**Finding a crystal with a specified formation energy among crystals that contain tantalum**

We screen 8 crystals that contain tantalum for a formation energy of -0.1247 eV/atom, with a tolerance of 0.0300 eV/atom. Each calculation uses PBE in GPAW and treats a single candidate.

Earlier calculations give the volume per atom of each candidate, as listed below.

```json
[
  {"candidate": "TaNiSi2 (Pmn2_1)", "volume per atom (Å³)": 13.5},
  {"candidate": "TaV (P2_1/m)", "volume per atom (Å³)": 16.1},
  {"candidate": "HfTaSiC (P4/mmm)", "volume per atom (Å³)": 15.0},
  {"candidate": "TaNb (P4/nmm)", "volume per atom (Å³)": 18.2},
  {"candidate": "HfTaNbC3 (I4mm)", "volume per atom (Å³)": 11.6},
  {"candidate": "HfTa2C3 (P-3m1)", "volume per atom (Å³)": 11.6},
  {"candidate": "ZrTaSiC (R3m)", "volume per atom (Å³)": 15.1},
  {"candidate": "ScTi4TaGa8 (C2/m)", "volume per atom (Å³)": 16.7}
]
```

Earlier results for crystals that contain tantalum show that a larger volume per atom mostly goes with a higher formation energy. This trend guides the choice of candidates. The search begins with HfTa2C3. Its formation energy is -0.7946 eV/atom. This falls short of the target. The next candidate has a larger volume per atom. We choose TaV, with 16.1 Å³, which yields 0.0682 eV/atom. We draw a straight line through the last two results. It places the target near a volume per atom of 15.1 Å³. The nearest remaining candidate, ZrTaSiC at 15.1 Å³, gives -0.5770 eV/atom. A total of three runs did not yield the wanted crystal. The search rule, together with these results, points to a volume per atom between 15.1 Å³ and 16.1 Å³. None of the untried candidates has a volume per atom within these bounds. The result closest to the target was that of TaV, at 0.0682 eV/atom.